Data on films with (001) faces: selection by net spin moment per atom

Among 12 films with (001) faces, a crystal with a net spin moment per atom of 0.5 μB, within 0.1 μB, is sought. Calculations with LDA in SIESTA are carried out for one candidate after another. All calculations were performed on structures previously relaxed with PBEsol. Values of the density of states near the Fermi level from earlier calculations are given below for all candidates.

```
candidate,crystal structure,film,DOS within 0.2 eV of the Fermi level (states/eV per atom)
SrVPbO4(001),–,"13 Å, Pb at the surface",0.39
V4GaS8(001),F-43m,14.4 Å,0.68
FeCo2Pd2(001),C2/m,10.4 Å,1.01
SrNiO2(001),Cmcm,3.7 Å,0.95
Co2PtIr(001),–,"9 Å, Ir at the surface",1.56
CoRh2Ru(001),–,"8 Å, Ru at the surface",1.56
FeCoMoB4(001),–,"12 Å, Fe at the surface",0.40
Co2NiCu2(001),Immm,12.4 Å,1.29
CoRuSiGe(001),P2_1,9.4 Å,0.89
NiCu(001),C2/m,15.4 Å,1.15
CoRu(001),Cmcm,11.7 Å,1.53
NiPd(001),C2/m,8.6 Å,1.59
```

Earlier results for films with (001) faces show that those with a higher density of states near the Fermi level mostly have a larger net spin moment per atom. This was used to guide the choice of candidates.

The first candidate is CoRu(001), and its net spin moment per atom comes out as 0.3 μB.

The last value lies below the target. Moving to a higher density of states near the Fermi level, NiPd(001) (1.59 states/eV per atom) is calculated, and 0.5 μB is obtained.

The target of 0.5 μB is matched within the tolerance by this crystal, and the search was closed after two runs.